This section looks for the biaxial strain in the (010) plane that brings the density of YSc2In3N6 (C2/m) to 6.729 g/cm³ within 0.007 g/cm³. Each run is a PET-MAD-S 1.6 calculation in UPET. You can pick from 0, +0.5, +1 and +1.5 %, and no other settings are possible for the runs.

Starting at +1 %, we obtain 6.634 g/cm³. It helps to remember that stretching a crystal usually lowers its density. Our value is too low, so 0 % is the next setting on the right side, and it gives 6.734 g/cm³. That falls within the tolerance, so the search is finished.